The aim is to find which of 10 crystals with the half-Heusler structure has a band gap of 2.292 eV, within 0.200 eV. The band gap is calculated for one candidate at a time with GLLB-SC in GPAW. Structural relaxation had been carried out beforehand with PBEsol. Known values of mean atomic mass for each candidate are given in the table.

| candidate | mean atomic mass (u) |
|---|---|
| ZrNF | 41 |
| TiPdSn | 91 |
| ZrPdSn | 105 |
| LiZnN | 29 |
| TiCoSb | 76 |
| NbFeSb | 90 |
| KNaSe | 47 |
| ZrPtGe | 120 |
| LiMgAs | 35 |
| TiPtGe | 105 |

The choice was guided by earlier results for crystals with the half-Heusler structure, in which a higher mean atomic mass mostly comes with a smaller band gap.

For the first candidate, ZrPdSn, the result is 0.515 eV. Too low a value calls for a lower mean atomic mass. The next candidate, TiCoSb with 76 u, gives 1.432 eV. From the last two results, a linear estimate gives roughly 49 u for the mean atomic mass. The candidate left that comes nearest is KNaSe (47 u). It gives 5.311 eV. Based on the results and the rule used to guide the search, the crystal sought should have a mean atomic mass between 47 u and 76 u. None of the remaining candidates falls within these limits, so the search was stopped. The nearest value came from TiCoSb (1.432 eV).